The question was at which pressure the minimum direct gap of Sr3SbAs (Pm-3m) reached 0.26 eV, within 0.01 eV. I answered it with calculations using PBEsol in Quantum ESPRESSO. Runs were possible at 0.5, 1, 1.5 and 2 GPa and at no other settings.

The first run, at 1.5 GPa, gave 0.23 eV. The result fell short of the target, and I did not yet know which way to go, so I ran 2 GPa next to find out. It gave 0.26 eV. That was within the tolerance of the target, so the search stopped there.